## Choosing from crystals of space group P-3m1 that contain selenium on the basis of density

Candidates are drawn from 12 crystals of space group P-3m1 that contain selenium, and for each in turn the density is calculated with PBE in the unnamed code. The aim is a value of 5.314 g/cm³, within 0.200 g/cm³.

The mean atomic mass of each candidate is already known and is listed below.

| candidate | mean atomic mass (u) |
|---|---|
| Na2Se3 | 56.6 |
| VMoSe4 | 77.1 |
| SnPb2Se3 | 128.3 |
| Se | 79.0 |
| Hg2Se | 160.1 |
| ZrPd2Se5 | 87.4 |
| CaSe | 59.5 |
| Sn3Se2S | 91.0 |
| As2Se | 76.3 |
| Pt2Se3 | 125.4 |
| Ge5SnSe6 | 79.6 |
| SbSe5 | 86.1 |

Earlier results for crystals of space group P-3m1 that contain selenium show that those with a higher mean atomic mass mostly have a higher density. This guides the choice of candidate.

1. Na2Se3 is taken first. Its density is 3.302 g/cm³.
2. With the result below the target, ZrPd2Se5 follows, having a mean atomic mass of 87.4 u, which is higher. Its result is 6.003 g/cm³.
3. From the last two results, a linear estimate suggests a mean atomic mass of about 79.5 u. The remaining candidate nearest to this is Ge5SnSe6 (79.6 u), giving 5.643 g/cm³.
4. The straight line through the two most recent results meets the target at a mean atomic mass of about 72.5 u. Nearest of the rest is As2Se, at 76.3 u, with a result of 5.256 g/cm³.

This crystal meets the target within the tolerance and is the one sought, found after four runs.